Which of 15 crystals of three elements has a mean nearest-neighbour distance of 2.6795 Å (tolerance 0.0100 Å)? Candidates are evaluated sequentially with r2SCAN+D3(BJ) in VASP. Known values of mean atomic mass for all candidates are as follows.

| candidate | mean atomic mass (u) |
|---|---|
| VSn2Se6 (R-3) | 85 |
| Mg2PI (R3m) | 52 |
| W4Te3Se5 (Pm) | 126 |
| Mg4I5Br3 (Cm) | 81 |
| SnPbP2 (R3m) | 97 |
| CdSnAs2 (I-42d) | 95 |
| Ti2PTe2 (R-3m) | 76 |
| BaMg2Bi2 (P-3m1) | 121 |
| InSbS3 (C2/m) | 67 |
| PtSnS4 (C2/m) | 74 |
| NbMo3Se8 (Pmm2) | 84 |
| AlB3As4 (Pmm2) | 45 |
| AlGa3Sb4 (P-4m2) | 90 |
| MgPbP2 (I-42d) | 73 |
| Ge3Se2S4 (P-1) | 56 |

Previous results for crystals of three elements establish a tendency for the mean nearest-neighbour distance to be larger where the mean atomic mass is higher. The search makes use of this. Initial candidate: MgPbP2, with 2.5470 Å. The last value lies below the target. Moving to a higher mean atomic mass, VSn2Se6 (85 u) is calculated, and 2.5508 Å is obtained. The value falls short of the target. SnPbP2, whose mean atomic mass is higher at 97 u, is calculated next. It gives 2.5545 Å. The result is too low. Next is a crystal with a higher mean atomic mass: BaMg2Bi2, with 121 u. It gives 3.0707 Å. Over four runs, the search yields no match. A mean atomic mass between 97 u and 121 u is indicated for the sought crystal by the data obtained and by the search rule. Among the untried candidates, none lies within these bounds. SnPbP2 gives the closest result, 2.5545 Å.